Finding a crystal with a wanted work function among films that contain copper

We search 15 films that contain copper for a work function of 4.449 eV, within 0.060 eV. Candidates are calculated one by one with PBEsol in GPAW.

We already know the mean nearest-neighbour distances from earlier calculations. They are:

| candidate | crystal structure | film | mean nearest-neighbour distance (Å) |
|---|---|---|---|
| Cu3Sn(100) | Pmmn | 6.4 Å | 2.6103 |
| Cu2Ir(0001) | – | 13 Å, Ir at the surface | 2.5456 |
| InCuAgSn(11-20) | P3m1 | 8.5 Å | 2.6238 |
| TiNbCu2(100) | P2/m | 9.6 Å | 2.6097 |
| Cu2Ag(11-20) | P-3m1 | 4.0 Å | 2.4964 |
| CuSe2(010) | Pnnm | 15.3 Å | 2.4042 |
| AlCuAg(11-20) | P3m1 | 4.2 Å | 2.5355 |
| NiCu6(001) | – | 8 Å, Cu at the surface | 2.4686 |
| ZnCu6(100) | C2/m | 10.3 Å | 2.4944 |
| MgCu2O3(010) | Pmmn | 9.3 Å | 1.9663 |
| Al2CoCu3(11-20) | – | 8 Å, Co at the surface | 2.3920 |
| CoCu(10-10) | NiAs type | 6.4 Å | 2.4065 |
| CuIrGe2(010) | Pnnm | 6.6 Å | 2.4186 |
| Li4AlCu2Ag(11-20) | R-3m | 8.5 Å | 2.5497 |
| CeCu2Si2(100) | I4/mmm | 4.0 Å | 2.4674 |

A guide for films that contain copper: when the mean nearest-neighbour distance is larger, the work function is mostly smaller. Earlier results show this.

The first candidate is CuSe2(010). Its work function comes out as 5.035 eV. The result exceeds the target, so a larger mean nearest-neighbour distance is needed. Li4AlCu2Ag(11-20) has 2.5497 Å and gives 3.140 eV. A linear estimate from the last two points gives a mean nearest-neighbour distance of about 2.4492 Å. Of those left, CeCu2Si2(100) comes nearest, with 2.4674 Å. It gives 3.912 eV. A straight line through the last two results puts the target at a mean nearest-neighbour distance of about 2.4102 Å. The closest remaining candidate is CoCu(10-10), at 2.4065 Å. It gives 4.897 eV. The last two results, joined by a straight line, point to a mean nearest-neighbour distance of about 2.4342 Å. Nearest among the remaining crystals is CuIrGe2(010), with 2.4186 Å. Its result is 4.479 eV. The search succeeds with CuIrGe2(010), at 4.479 eV, after five runs.